**Finding the strain along [11-20] under uniaxial stress that gives HfTiCN (R3m) the wanted transverse strain**

Here we search for the strain along [11-20] under uniaxial stress at which the transverse strain of HfTiCN (R3m) equals 0.12 % to within 0.02 %, using PBE in VASP. Calculations are only available at the following settings: -1, -0.5, +0.5 and +1 %.

Our first run is at -1 % and gives 0.21 %. So far the result is too high. We know that a crystal that is stretched in one direction usually shrinks across it, and that points the search toward -0.5 %. The run with -0.5 % gave 0.11 %. This is close enough to the target of 0.12 %, and the search ends after two runs. Between the runs, an interpolation puts exactly 0.12 % at roughly -0.550 %.